# Finding a target mean nearest-neighbour distance among crystals of two elements

Which of 8 crystals of two elements has a mean nearest-neighbour distance of 2.104 Å, within 0.030 Å? We calculate the mean nearest-neighbour distance with HISS in the unnamed code, one candidate at a time. The following list shows the mean atomic mass, known for all candidates.

| candidate | mean atomic mass (u) |
|---|---|
| SiS2 (P3_221) | 31 |
| TaN (rock salt) | 97 |
| GaP (rock salt) | 50 |
| BaSn5 (P6/mmm) | 122 |
| GaN (rock salt) | 42 |
| InPd5 (P-62m) | 108 |
| HfMo2 (cubic Laves) | 123 |
| TaAs (rock salt) | 128 |

Earlier results for crystals of two elements show a trend: the mean atomic masses and mean nearest-neighbour distances mostly rise together. This trend steers the choice of the next candidate. The first calculation treats TaN and yields 2.183 Å. The result exceeds the target. We move to a lower mean atomic mass and pick GaP (50 u), which gives 2.544 Å. Against the rule of thumb, GaP lands further from the target. The mean atomic mass is clearly not the only factor. Since the value is too high, we choose SiS2, whose mean atomic mass is lower at 31 u. Its result is 2.123 Å. The result matches the target of 2.104 Å within the tolerance. This is the crystal the search looks for.